Locating a wanted formation energy among crystals that contain tantalum

The task is to find which of 12 crystals that contain tantalum has a formation energy of -0.99 eV/atom, to within 0.10 eV/atom. Calculations with PBEsol in CP2K give the formation energy of one candidate at a time. The following table gives the known mean atomic mass of all candidates.

| candidate | structure | mean atomic mass (u) |
|---|---|---|
| Ta2S5 | C2/m | 74.60 |
| Ba4TiTa2FeO12 | I4/mmm | 60.35 |
| Ta3NbSi4 | Pmmm | 93.51 |
| ZrTa3Si8 | Amm2 | 71.56 |
| YTaS4 | P2/c | 66.35 |
| TiTaNb2C4 | I-4m2 | 57.83 |
| TaW2Mo | Cmm2 | 161.15 |
| TaNb2CN2 | P3m1 | 67.80 |
| Ta2O5 | Cmmm | 63.13 |
| Ta2NbVO8 | Imm2 | 52.81 |
| TaCo2Mo | Cmmm | 98.69 |
| TaPt2Te6 | C2/m | 148.52 |

Earlier results for crystals that contain tantalum show that those with a higher mean atomic mass mostly have a higher formation energy, and this guides the choice of the next candidate.

For the first candidate, TaW2Mo, the calculation gives -0.07 eV/atom. The value lies above the target, and TaPt2Te6, with a lower mean atomic mass of 148.52 u, comes next. The calculation yields -0.22 eV/atom. A straight line through the last two results puts the target at a mean atomic mass of about 83.69 u. Of the candidates left, Ta2S5 comes nearest with 74.60 u, and it gives -0.71 eV/atom. To bring the result down, the next candidate is YTaS4, whose mean atomic mass of 66.35 u is lower. It gives -1.47 eV/atom. The last two results, joined by a straight line, reach the target at a mean atomic mass of about 71.56 u. Next comes ZrTa3Si8, the closest left at 71.56 u, which gives -0.43 eV/atom. That is too high, so the next candidate has a lower mean atomic mass: TaNb2CN2, at 67.80 u. It gives -1.03 eV/atom. This crystal fits the target of -0.99 eV/atom, and the search concludes after six runs in total.